Searching crystals that contain gallium for a given minimum direct gap

The runs below search 12 crystals that contain gallium for one whose minimum direct gap is 1.703 eV, allowing 0.200 eV either way. Each run covers one candidate and uses HSE06 in VASP. The geometries were not relaxed with the method used for the values here, but with PBE.

The table below lists the mean atomic mass of each candidate, which was known before the search began.

| candidate | structure | mean atomic mass (u) |
|---|---|---|
| Ga3InN4 | P3m1 | 47.50 |
| GaN | wurtzite | 41.87 |
| GaBSbAs | R3m | 69.30 |
| Sc3Ga3WO12 | R3 | 37.89 |
| Ga3As2P | Imm2 | 65.00 |
| Sc2GaInN4 | P-42m | 41.31 |
| GaSbTeS2 | Imm2 | 76.64 |
| Ga2Cu2Se3S | C2 | 66.94 |
| YGa3B4O12 | R32 | 26.67 |
| GaAlP2 | R3m | 39.66 |
| GaN | zinc blende | 41.87 |
| Y3GaO6 | R3 | 43.24 |

Among crystals that contain gallium, earlier results suggest that the minimum direct gap mostly falls as the mean atomic mass rises. The search uses this to choose the next candidate.

For the first candidate, Sc3Ga3WO12, the calculation gives 4.672 eV. Too high, so the next choice is Ga3As2P, whose mean atomic mass is higher (65.00 u). The result is 1.526 eV. This crystal fits the search, and no further candidates are needed.